This page records a search among 10 crystals that contain phosphorus for a Debye temperature of 482.4 K (tolerance 20.0 K). Calculations were done one by one with PBEsol in VASP 6.6.1. From earlier calculations I have the mean nearest-neighbour distance for every candidate:

```json
[
  {"candidate": "InB3P4 (I-42m)", "mean nearest-neighbour distance (Å)": 2.047},
  {"candidate": "PNO (I2_12_12_1)", "mean nearest-neighbour distance (Å)": 1.580},
  {"candidate": "Rb3KZnP2 (R3m)", "mean nearest-neighbour distance (Å)": 2.864},
  {"candidate": "HfRhP (half-Heusler)", "mean nearest-neighbour distance (Å)": 2.550},
  {"candidate": "Ga4Sb2AsP (Pm)", "mean nearest-neighbour distance (Å)": 2.451},
  {"candidate": "Ga2AsP (P-4m2)", "mean nearest-neighbour distance (Å)": 2.388},
  {"candidate": "PtP2 (Pa-3)", "mean nearest-neighbour distance (Å)": 2.254},
  {"candidate": "InB3P4 (P-43m)", "mean nearest-neighbour distance (Å)": 2.089},
  {"candidate": "In3AgP2Te2 (P-4m2)", "mean nearest-neighbour distance (Å)": 2.628},
  {"candidate": "Mo3P2C (R32)", "mean nearest-neighbour distance (Å)": 2.334}
]
```

Among crystals that contain phosphorus, a larger mean nearest-neighbour distance has mostly gone with a lower Debye temperature in earlier results, so I let that guide which candidate to try. I started with Rb3KZnP2, which gives 169.4 K. Since the result is below the target, I picked PtP2, with a smaller mean nearest-neighbour distance of 2.254 Å. Its result is 488.4 K. This crystal is the match, and the search is finished after two runs.